Which of the crystals that contain magnesium has the wanted effective hole mass: work so far

Which of the 14 crystals that contain magnesium reaches an effective hole mass of 0.27 mₑ, within 0.02 mₑ? We answer this by calculating candidates one at a time with PBE in VASP.

Earlier calculations already give the minimum direct gap for every candidate. These values are collected here.

```
candidate,structure,minimum direct gap (eV)
MgZn3O4,R3m,1.029
Ba3MgP2O,P4/mmm,0.693
Mg3Zn2Be3S8,C2/m,1.852
Mg3ZnTe3Se,R3m,1.683
Mg2SnS3,Immm,1.227
Mg2ZnCdS4,P4mm,1.317
MgZn2TeS2,Imm2,1.227
MgS,P6_3mc,3.365
Mg4TeSe2S,P3m1,1.577
Mg3Te2Se,P6_3mc,1.880
MgSnTeSe,P3m1,0.533
MgZn3Cd3O7,Cm,0.336
MgZnB4C4,P2/m,1.105
MgH2SeO5,C2/c,3.418
```

Earlier results for crystals that contain magnesium show that those with a larger minimum direct gap mostly have a larger effective hole mass. We use this to guide the choice of candidates.

1. The first candidate is MgS, and its effective hole mass comes out as 0.77 mₑ.
2. Too high. We therefore moved to a smaller minimum direct gap and took Mg3Te2Se, with 1.880 eV. It yields 0.62 mₑ.
3. The target lies lower, so we went to a crystal with a smaller minimum direct gap: Mg2ZnCdS4, at 1.317 eV, which gives 0.50 mₑ.
4. Since the value is too high, we picked MgZnB4C4, which has a smaller minimum direct gap of 1.105 eV. The result is 0.87 mₑ.
5. For MgZnB4C4 the value went the wrong way, which shows that the minimum direct gap alone does not decide the outcome. Since the value is too high, we picked MgZn3Cd3O7, which has a smaller minimum direct gap of 0.336 eV. The result is 0.27 mₑ.

This crystal is the one we were looking for, so the search stops here.